At which biaxial strain in the (100) plane does the mean nearest-neighbour distance of ZnCoPt2O4 (P2/m) reach 1.9400 Å, within 0.0010 Å? Calculations with PBE in CP2K answer this. Calculations can be done at -3, -2, -1 and 0 % and at no other setting.

A first calculation at 0 % yields 1.9461 Å.

It is known that stretching a crystal usually moves its atoms apart. With the current value too high, the search continues at −2 %, which yields 1.9331 Å.

A linear estimate from the last two runs puts the target at about −0.9 %. The nearest available setting, −1 %, gives 1.9393 Å.

This is within the tolerance, and the search ends.